The effective hole mass of crystals that contain germanium: a search for a wanted value

Among 12 crystals that contain germanium, we look for one whose effective hole mass is 1.63 mₑ, to within 0.07 mₑ. Each candidate is calculated separately with MS2, using VASP.

Before starting, it helps to recall the band gap of the candidates, known from earlier calculations:

\begin{tabular}{lr}
\hline
candidate & band gap (eV) \\
\hline
SiGe2SnO8 (C2/m) & 2.19 \\
Si3GeSn2 (Imm2) & 0.63 \\
TiGeO3 (Amm2) & 1.93 \\
GeSnO4 (Cmmm) & 1.30 \\
HfGeO4 (I4\_1/amd) & 4.74 \\
CsGeCl3 (cubic perovskite) & 1.00 \\
Ge3SnO8 (Immm) & 1.44 \\
Si3Ge5Sn2 (I-4m2) & 0.42 \\
SiGeO4 (Cmmm) & 3.39 \\
GeS2 (I-42d) & 3.22 \\
ZrGeO4 (Pmn2\_1) & 2.23 \\
ZrSi2GeO8 (C2/m) & 3.42 \\
\hline
\end{tabular}

The choice is guided by what earlier results show for crystals that contain germanium. Within this group, a larger band gap mostly comes with a larger effective hole mass.

1. Our starting candidate is SiGeO4. Its effective hole mass turns out to be 1.29 mₑ.
2. Since the value is too low, the next candidate should have a larger band gap. We take ZrSi2GeO8, with 3.42 eV, which gives 1.51 mₑ.
3. That lies below the target, so we look for a larger band gap. The choice is HfGeO4 (I4_1/amd), whose band gap is 4.74 eV, and the result is 2.38 mₑ.

At this point the search has found no crystal that fits. The wanted band gap should lie between 3.42 eV and 4.74 eV, as the results and the guiding rule indicate, and no candidate left to try lies in that range. Across three runs, the closest value was 1.51 mₑ, for ZrSi2GeO8.